This memo records a search for the pressure at which Nb5MoB3C3 (P3m1) reaches a lattice parameter c of 15.027 Å, give or take 0.009 Å. All runs use r2SCAN in VASP. I can run the calculation at 0, 2.5, 5 and 7.5 GPa and at no other setting.

The first run, at 0 GPa, gives 15.049 Å. The value so far is too high. Since pressure usually shortens the lattice parameters, I moved to 5 GPa, which gave 14.964 Å. Somewhere between 0 GPa and 5 GPa the result should pass the target. At 2.5 GPa, inside that range, I get 15.002 Å. I have to report that none of the settings fits. 0 GPa and 2.5 GPa are neighbours and bracket 15.027 Å, but both are outside tolerance. Of the two, 0 GPa is closer at 15.049 Å. A linear estimate between them gives about 1.2 GPa.